Setting the minimum direct gap of ZnS (P6_3mc) by adjusting the strain along [0001] under uniaxial stress

At what strain along [0001] under uniaxial stress does ZnS (P6_3mc) get a minimum direct gap of 1.87 eV, within 0.01 eV? Calculations with PBE in GPAW answer that. As for the grid, it covers 0, +1.5, +3 and +4.5 % and nothing in between, since no other settings could be run.

A first run at 0 % yields 2.03 eV. With the first run at the end of the range already too high, the search could only move one way. Running +1.5 % gave 1.96 eV. Linearly, the last two runs point to about +3.4 %. I used +3 %, the nearest setting, and got 1.87 eV. With that, the target is met within tolerance and no further runs are needed.

If you want to check the numbers, every run is in the table below, in the order of the steps above.

```
strain (%)  minimum direct gap (eV)
0                              2.03
1.5                            1.96
3                              1.87
```